At which share of Zr replaced by Sc does the Grüneisen parameter of ZrB2 (P6/mmm) reach 1.254, within 0.020? Calculations with PET-OMAD-S in UPET 0.3.1 answer this question. Calculations can only be run at 0, 33.3, 66.7 and 100 %.

The first run, at 100 %, gives 1.038.
Because the opening run already used the outermost setting and came out too low, the search could move in one direction only. The next run used 33.3 %, with the result 1.262.
With this, the search is complete after two runs.